In search of the right pressure: the lattice parameter a of In2O3 (Ia-3)

The aim here is to find the pressure at which In2O3 (Ia-3) attains a lattice parameter a of 10.1744 Å, to within 0.0100 Å. The answer comes from calculations with PBE, run in VASP 6.6.1. Calculations are available only at the following settings: 0, 3, 6, 9 and 12 GPa.

At 0 GPa, the starting point, the calculation returns 10.2982 Å.

It is well established that pressure usually shortens the lattice parameters. As the current result was too high, the setting 6 GPa was the sensible next choice, and it returned 10.1681 Å. That is close enough to the target of 10.1744 Å, so the search stops after two runs.